Which of the 12 crystals that contain selenium reaches a band gap of 1.7 eV, within 0.1 eV? We answer this by calculating candidates one at a time with HSE06 in VASP 6.6.1. The crystal structures were relaxed beforehand with r2SCAN, a different method from the one used for these values. The following table lists the mean atomic mass of each candidate, known before the search.

```
candidate     structure  mean atomic mass (u)
AlAgSe2             R3m                  73.2
ZnCd2SeS2          Imm2                  72.2
SiSe2            P3_221                  62.0
Mg2SeS            F-43m                  39.9
Pb4TeSe3           Cmmm                 149.2
Cd2HgSe3           P3m1                 110.4
Pb10SeS9           C2/m                 122.0
BaSe3            P4/mbm                  93.6
CdAg2SnSe2S2         P1                  83.6
Zn2CdSeS2        Cmc2_1                  64.4
Zn3Se2S            P3m1                  64.4
BaSe3           P-42_1m                  93.6
```

Earlier results for crystals that contain selenium show that those with a higher mean atomic mass mostly have a smaller band gap. We use this to guide the choice of candidates. The search begins with Zn2CdSeS2, with a band gap of 2.6 eV. Since the value is too high, we picked BaSe3 (P4/mbm), which has a higher mean atomic mass of 93.6 u. The result is 1.6 eV. BaSe3 (P4/mbm) gives 1.6 eV, which meets the target, so the search is complete after two runs.